Computational screening of crystals of space group P-3m1 by band gap

Among 9 crystals of space group P-3m1, we search for one with a band gap of 1.379 eV within 0.060 eV. Candidates are computed one by one using HSE06 in VASP 6.6.1. Geometry relaxation had been carried out with rev-vdW-DF2 before these calculations. For every candidate, mean atomic mass is known in advance:

| candidate | mean atomic mass (u) |
|---|---|
| Ca2Bi2Se5 | 99.2 |
| ZnCdSe2 | 83.9 |
| Pt2Bi2Te5 | 160.7 |
| Ba2Bi2Se5 | 120.8 |
| Sr2Bi2Se5 | 109.8 |
| ZnHgS2 | 82.5 |
| Mo3Te2Se4 | 95.4 |
| PtSn4S10 | 66.0 |
| Al2Ge2Te5 | 93.0 |

Guided by earlier results for crystals of space group P-3m1, in which a higher mean atomic mass mostly accompanies a smaller band gap, the search picks candidates accordingly.

Starting with Ba2Bi2Se5 yields 1.031 eV. Since the value is too low, Sr2Bi2Se5 is tried next, having a lower mean atomic mass of 109.8 u. It yields 1.195 eV. From a straight line through the two latest points, the target lies near a mean atomic mass of 97.5 u. We calculate Ca2Bi2Se5, at 99.2 u, and obtain 1.380 eV. After three runs, Ca2Bi2Se5 is found to give 1.380 eV, which meets the target.